At which biaxial strain in the (001) plane does the maximum zone-centre phonon frequency without LO shift of Ge3N4 (Fd-3m) come to 842 cm⁻¹? We accept results within 2 cm⁻¹. The calculations use PBEsol in the unnamed plane-wave code. The runs are limited to -1.5, -0.75, 0, +0.75 and +1.5 %.

The first run is at 0 %. It gives 826 cm⁻¹.

This is below the target. We cannot yet tell which way to move. A second run at −1.5 % gives 848 cm⁻¹.

A straight line through the last two runs reaches the target at about −1.09 %. The nearest setting we can use is −0.75 %. It gives 837 cm⁻¹.

The settings −1.5 % and −0.75 % are neighbours. The target of 842 cm⁻¹ lies between their results. Neither result is within the tolerance. The closest one is −0.75 %, with 837 cm⁻¹. A straight line between the two results reaches the target at about −1.09 %.